The task is to find the biaxial strain in the (0001) plane at which ZnGeN2 (R-3m) has a band gap of 2.961 eV, to within 0.020 eV. Calculations with PBE0@PBE, run in GPAW 26.7.0, are used for this. Before these calculations, the structures had been relaxed with a different method, PBEsol. Runs can be carried out at -3.6, -2.4, -1.2 and 0 %, and at no other setting.

Starting at -1.2 %, the calculation gives 2.732 eV.

The target is higher than this. A second run, at -2.4 %, is needed to see in which direction to proceed, and it gives 2.889 eV.

The value moved toward the target without reaching it, so we continue to -3.6 %. The result is 2.975 eV.

The target is reached within the tolerance after three runs, and the search ends here.

The following table gives the runs in the sequence in which they were carried out.

```
strain (%),band gap (eV)
-1.2,2.732
-2.4,2.889
-3.6,2.975
```